This search determines the biaxial strain in the (001) plane that gives ZrMoC2 (P4/mmm) a Fermi velocity of 6.382 ×10⁵ m/s within 0.009 ×10⁵ m/s. Each run is a PBEsol calculation in GPAW. Only the following settings can be computed: -1.5, -0.75, 0, +0.75 and +1.5 %.

The initial run is at 0 %. It gives 6.325 ×10⁵ m/s. A second run at +1.5 % is needed to establish the direction, since the first value is too low. It gives 6.209 ×10⁵ m/s. A straight line through the last two runs reaches the target at about −0.74 %. The nearest available setting is −0.75 %, which gives 6.360 ×10⁵ m/s. The previous step did not go far enough, so −1.5 % is tried next, with the result 6.383 ×10⁵ m/s. This run is within the tolerance. No further settings are tried.